Among 9 crystals of space group P-62m, one with a lattice parameter a of 7.8607 Å (tolerance 0.0500 Å) is sought. Each candidate is calculated in turn with RPBE in SIESTA. The mean atomic mass, already known, is listed for each candidate:

| candidate | mean atomic mass (u) |
|---|---|
| Hf2P | 129 |
| Mg5Cd | 39 |
| TiCoSi | 45 |
| TiWSi | 87 |
| TiMoSi | 57 |
| TiNiSi | 45 |
| Zr2P | 71 |
| Ti2P | 42 |
| LiAg2 | 74 |

Among crystals of space group P-62m, a higher mean atomic mass has mostly gone with a larger lattice parameter a in earlier results, and the choice follows this.

Start with TiMoSi: 6.9625 Å. Below the target, so a higher mean atomic mass is needed: LiAg2, at 74 u, gives 7.8365 Å. So this crystal is the one sought.